Calculations with PBE, carried out in CP2K, are used to find the pressure at which NiPt3Si3Ge (Pm) has a lattice parameter a of 5.547 Å, to within 0.007 Å. At settings other than 0, 4, 8, 12 and 16 GPa, no runs could be done.

The calculation at 0 GPa serves as a starting point and gives 5.589 Å.

It is known that pressure usually shortens the lattice parameters. With the current value too high, the search therefore moves to 4 GPa, where the result is 5.549 Å.

Since this value satisfies the tolerance, the search terminates after two runs.